Tuning the volume per atom of Si7Sn (Cm) by share of Sn replaced by Ge

At what share of Sn replaced by Ge is the volume per atom of Si7Sn (Cm) equal to 20.498 Å³, within 0.080 Å³? We answer with PBEsol runs in VASP. The search is restricted to 0, 33.3, 66.7 and 100 %, since no other settings can be run.

Run 1, at 66.7 %, gives 20.721 Å³. Too high. A single run does not tell the direction, so we try 0 % as well and get 21.571 Å³.

The last step led away from the target. At 100 %, the other side, the result is 20.327 Å³. The search ends without a match: 66.7 % and 100 % are neighbouring settings whose results bracket 20.498 Å³, yet both miss the tolerance. Closest is 100 % (20.327 Å³). Linear interpolation places 20.498 Å³ at about 86 %.